The search concerns 10 single layers, of which one with a band gap of 1.40 eV (within 0.07 eV) is wanted. Each band gap is calculated separately with r2SCAN+D3(BJ) in the unnamed plane-wave code.

The table below lists the mean nearest-neighbour distance of the candidates as known from earlier calculations.

| candidate | mean nearest-neighbour distance (Å) |
|---|---|
| NaNbCl6 | 2.41 |
| AgNO2 | 1.46 |
| TaMo3Se8 | 2.53 |
| InSbTe2Se | 2.92 |
| MgPSe3 | 2.30 |
| V2O5 | 1.68 |
| NbI2O | 2.33 |
| WMoTe2S2 | 2.51 |
| W2TeS3 | 2.45 |
| SiSbTe3 | 2.59 |

The choice is guided by earlier results for single layers, in which those with a larger mean nearest-neighbour distance mostly have a smaller band gap.

For MgPSe3, taken first, the band gap is found to be 2.48 eV. The value lies above the target. The next candidate, InSbTe2Se, has a larger mean nearest-neighbour distance (2.92 Å) and yields 0.75 eV. Linear estimation from the last two results gives a mean nearest-neighbour distance of about 2.69 Å. The nearest remaining candidate, SiSbTe3 (2.59 Å), is calculated and gives 1.34 eV. The target value of 1.40 eV is reached with this crystal, after three runs in total.